Share of Bi replaced by Sb required for a target volume per atom in Bi6Te3Se4S2 (P-1)

At which share of Bi replaced by Sb does the volume per atom of Bi6Te3Se4S2 (P-1) come to 29.30 Å³, within 0.10 Å³? Calculations with r2SCAN+D3(BJ) in VASP 6.6.1 answer this. Calculations can be run only at the following settings: 0, 33.3, 50, 83.3 and 100 %.

We start at 33.3 %, which gives 29.65 Å³. That is above the target, but one point does not tell which way to go. A run at 0 % gives 30.28 Å³. A linear estimate from the last two runs puts the target at about 52 %. We run the nearest available setting, 50 %, and get 29.26 Å³. With this result inside the tolerance, the search for 29.30 Å³ is complete after three runs.

All of the runs described above appear in the table below, listed in order of execution.

\begin{tabular}{lr}
\hline
share replaced (\%) & volume per atom (Å³) \\
\hline
33.3 & 29.65 \\
0 & 30.28 \\
50 & 29.26 \\
\hline
\end{tabular}